This search looks for the thickness of a film with (111) faces that gives Rb2S (antifluorite) a band gap of 2.19 eV, to within 0.01 eV. Each run is an r2SCAN calculation in GPAW 26.7.0. Calculations are available only at 4.5, 9, 13.6 and 18.1 Å.

At 4.5 Å, the first result is 2.10 eV.
A result that is too low at an extreme setting leaves settings on one side only. The search therefore continued with 9 Å. This run gave 2.19 eV.
This is close enough to the target. The search took two runs in all.